At what pressure does LaTiNO2 (Pmma) arrive at a mean nearest-neighbour distance of 2.0615 Å, give or take 0.0020 Å? The search below answers this with MACE-MPA-0 calculations in MACE. Runs are available at 0, 5, 10 and 15 GPa and at no other settings.

A first calculation at 0 GPa yields 2.0864 Å. It is known that pressure usually brings the atoms closer together. Since the value found so far is too high, the search shifts accordingly to 5 GPa, where the result is 2.0729 Å.

A straight line through the last two runs reaches the target at about 9.2 GPa. The nearest available setting is 10 GPa, which gives 2.0605 Å. That falls inside the tolerance, which brings the search to a close.